We ask at which biaxial strain in the (11-20) plane the band gap of Hf2Si3C5 (P3m1) reaches 1.77 eV, within 0.02 eV, and answer this with HSE06@PBE calculations in GPAW 26.7.0. The structures used here had previously been relaxed with PBEsol. No settings other than 0, +1, +2 and +3 % were considered in the runs.

We begin at +2 %, where the calculation yields 1.83 eV. The value lies above the target. Since one run alone cannot show the direction, we try 0 % next and obtain 2.01 eV. From a linear estimate based on the last two runs, the target should lie near +2.7 %. A run at the nearest available setting, +3 %, gives 1.73 eV. No available setting meets the target of 1.77 eV within the tolerance. The results for the neighbouring settings +2 % and +3 % bracket it, but both miss. Of the two, +3 % comes closest, giving 1.73 eV, and linear interpolation places the target at roughly +2.6 %.

The table below lists every run described above, in the order in which it was carried out.

```
strain (%),band gap (eV)
2,1.83
0,2.01
3,1.73
```